### Finding the strain along [0001] under uniaxial stress that gives TaNbVN3 (P3m1) a chosen volume per atom

This search looks for the strain along [0001] under uniaxial stress that gives TaNbVN3 (P3m1) a volume per atom of 9.89 Å³ ± 0.01 Å³. The runs are made with LDA in VASP 6.6.1. Runs are possible only at -1.5, 0, +1.5 and +3 %.

The first run is at 0 % and gives 9.79 Å³. So far the value is too low. It is known that stretching a crystal usually gives it more volume. This points to +3 % as the next setting. The result is 9.98 Å³. The linear estimate from the last two runs is about +1.6 %. The next run uses the nearest available setting, +1.5 %, and gives 9.89 Å³. This is within the tolerance. The search ends.